The goal is a crystal with a volume per atom of 27.3 Å³, within 0.6 Å³. The candidates are 9 crystals of space group P-3m1 that contain carbon. We compute them one after another with TPSS in VASP 6.6.1. We list the candidates together with their known mean atomic masses.

| candidate | mean atomic mass (u) |
|---|---|
| Zr2CN | 52 |
| Hf2CN4 | 61 |
| Ge3C | 57 |
| Nb2VCN2 | 46 |
| TaNb2CN2 | 68 |
| Na2PtC2 | 53 |
| Rb2PtC2 | 78 |
| K2PtC2 | 59 |
| Cs2PtC2 | 97 |

The choice of candidates follows a trend in earlier results for crystals of space group P-3m1 that contain carbon. There, a higher mean atomic mass mostly comes with a larger volume per atom.

The first candidate is Cs2PtC2. Its volume per atom comes out as 29.8 Å³. The value lies above the target, so we move to a lower mean atomic mass. Rb2PtC2 has 78 u and gives 27.1 Å³. This lies within the tolerance, so this crystal is the one looked for.